## Finding the strain along [0001] under uniaxial stress that gives GaInS2 (P-6m2) a target band gap

For GaInS2 (P-6m2), we look for the strain along [0001] under uniaxial stress that gives a band gap of 0.91 eV within 0.02 eV, using LDA calculations in GPAW 26.7.0. The structures come from a prior relaxation with PBE+D3(BJ). Runs are possible only at -3, -1.5, 0, +1.5 and +3 %, and the search therefore stays within this set.

We begin with a run at 0 %. It gives 0.82 eV.
Too low. A single run gives no direction, so we add a run at +3 %, which yields 1.01 eV.
A straight line through the two latest runs points to about +1.4 %. The closest available setting, +1.5 %, returns 0.92 eV.
With this result inside the tolerance around the target of 0.91 eV, the search concludes after three runs.

The table that follows gives the complete list of runs, ordered as we perform them.

| strain (%) | band gap (eV) |
|---|---|
| 0 | 0.82 |
| 3 | 1.01 |
| 1.5 | 0.92 |